For Mn3Ga (Fm-3m), the biaxial strain in the (001) plane giving an in-plane stress of −0.69 GPa, with a tolerance of 0.07 GPa, was searched for. The calculations were carried out at the SevenNet-l3i5 level using SevenNet. For this search, computations are limited to the settings -1, -0.5, +0.5 and +1 %.

The first run, at +0.5 %, gave 0.35 GPa.

A value that is too high has been obtained up to this point. Since more stretching needs more tensile stress, the setting −1 % is selected next, and the result is −0.64 GPa.

The tolerance is met, and the search is concluded with two runs in total.